Calculations with MACE 0.3.16 at the MACE-MPA-0 level are employed to determine the biaxial strain in the (001) plane at which the strain normal to the plane of LiTi2O4 (spinel) equals 1.3 % within 0.2 %. It should be kept in mind that the available settings are limited to -1.5, -0.75, +0.75 and +1.5 %.

The search begins at +0.75 %, where the result is -0.8 %.

The result so far was too low, and since a crystal that is stretched in a plane usually gets thinner across it, the next run used -1.5 %, which gave 1.6 %.

The values at -1.5 % and +0.75 % fall on either side of the target, which leads to a calculation at -0.75 % between them, with the result 0.8 %.

No available setting satisfies the target of 1.3 %. The results for the adjacent settings -1.5 % and -0.75 % lie on either side of it without coming within the tolerance, and the nearer of them, -1.5 %, gives 1.6 %. Interpolating linearly between the two suggests that the target would be reached at about -1.22 %.